### Searching films with (100) faces that contain silicon for a target work function

The task is to find, among 14 films with (100) faces that contain silicon, one with a work function of 2.703 eV, to within 0.080 eV. Each candidate is calculated separately with PBEsol in Quantum ESPRESSO.

Values of the mean nearest-neighbour distance for all candidates, known from earlier calculations, are given here.

| candidate | crystal structure | film | mean nearest-neighbour distance (Å) |
|---|---|---|---|
| Al2Fe3Si3(100) | P-1 | 8.4 Å | 2.2951 |
| PdPtSi2(100) | Pmn2_1 | 7.1 Å | 2.3756 |
| TiVSi3Ge(100) | C2 | 4.1 Å | 2.4918 |
| BaSrSi4(100) | I-4m2 | 9.0 Å | 2.6122 |
| TiVSi2(100) | Immm | 5.1 Å | 2.5190 |
| SrAuSi3(100) | I4mm | 8.8 Å | 2.5914 |
| ZrSiSe(100) | P4/nmm | 5.4 Å | 2.6376 |
| HfSi(100) | Pnma | 6.8 Å | 2.5218 |
| MnCoSi(100) | Pnma | 11.2 Å | 2.2862 |
| LaMnSi(100) | P4/nmm | 6.0 Å | 2.5060 |
| VWMoSi6(100) | Fmm2 | 6.7 Å | 2.5192 |
| W2MoSi6(100) | Fmmm | 6.8 Å | 2.5382 |
| Ni2Si(100) | Pnma | 7.4 Å | 2.2856 |
| Ba2Ca3Si5(100) | – | 11 Å, Ba at the surface | 2.7340 |

Earlier data on films with (100) faces that contain silicon show a tendency that helps here. Those with a larger mean nearest-neighbour distance mostly have a smaller work function, and the next candidate is chosen accordingly. The first candidate is W2MoSi6(100), with a work function of 4.372 eV. Because this is too high, we try Ba2Ca3Si5(100), which has a larger mean nearest-neighbour distance (2.7340 Å), and obtain 2.753 eV. This is close enough to 2.703 eV, so this crystal is the answer to the search.